We look for the thickness of a film with (110) faces at which the electron affinity of CdSe (zinc blende) reaches 4.569 eV, within 0.040 eV, and answer this with PBEsol calculations in VASP 6.6.1. We restrict the search to 4.3, 8.6, 12.9 and 17.2 Å, since the setup allows runs at these settings only.

Our first run uses 8.6 Å and returns 4.362 eV.
Since the value is too low and one point gives no direction, we make a second run at 12.9 Å. It yields 4.575 eV.
We meet the target of 4.569 eV at 12.9 Å, with 4.575 eV. This takes two runs altogether.